Problem: at which biaxial strain in the (111) plane does the minimum direct gap of ZnTe (zinc blende) reach 2.34 eV, within 0.02 eV? We answer this with DSH calculations in VASP. Structural relaxation was not part of these runs: it had been done before with r2SCAN. Calculations are available only at the following settings: 0, +0.75, +1.5 and +2.25 %.

At 0 %, the first result is 2.46 eV. Here the first result is too high, and it came from an extreme setting. That leaves settings on one side only. Taking +1.5 % next, we obtain 2.24 eV. Next, a straight line through the two latest points suggests about +0.82 %. The nearest available choice, +0.75 %, yields 2.35 eV. Since this result is within the tolerance of the target, no further run is needed.